Among 9 crystals that contain bismuth, we looked for one with a minimum direct gap of 2.051 eV, allowing 0.070 eV, and evaluated the candidates one by one with r2SCAN in VASP 6.6.1. All structures were relaxed with PBE before these calculations. For each candidate the mean atomic mass was known beforehand, as the table shows.

| candidate | structure | mean atomic mass (u) |
|---|---|---|
| LuAl2BiO6 | R32 | 53.39 |
| TaPb2BiO6 | Pmm2 | 90.03 |
| ScBiTeO2 | I4mm | 82.71 |
| KNaBi2O6 | R3 | 57.60 |
| Ca6BiPCl6 | P4/mmm | 49.51 |
| BiSb3Te3Se3 | Cm | 119.40 |
| Ge2Bi2Te5 | Cm | 133.47 |
| YBi2ClO4 | P4/mmm | 75.79 |
| MgBiSbSe4 | C2/m | 95.85 |

Earlier results for crystals that contain bismuth show that those with a higher mean atomic mass mostly have a smaller minimum direct gap, which guides the choice among these candidates.

The first candidate is MgBiSbSe4, whose minimum direct gap comes out as 1.362 eV. Since the result is too low, we chose YBi2ClO4, whose mean atomic mass is lower at 75.79 u, and obtained 2.033 eV. The result falls within the tolerance, so this is the crystal the search was looking for.